## Target density for LiBr (rock salt): a scan over pressure

This search looks for the pressure that brings the density of LiBr (rock salt) to 3.69 g/cm³. A deviation of up to 0.03 g/cm³ is accepted. All runs use r2SCAN in VASP. Calculations could be carried out at 0, 1.5, 3 and 6 GPa and at no other settings.

The first run, at 3 GPa, gives 3.86 g/cm³. The value obtained so far is too high. Since pressure raises the density, the search moves to 1.5 GPa. This run gives 3.71 g/cm³. This is close enough to the target value of 3.69 g/cm³. The search therefore ends.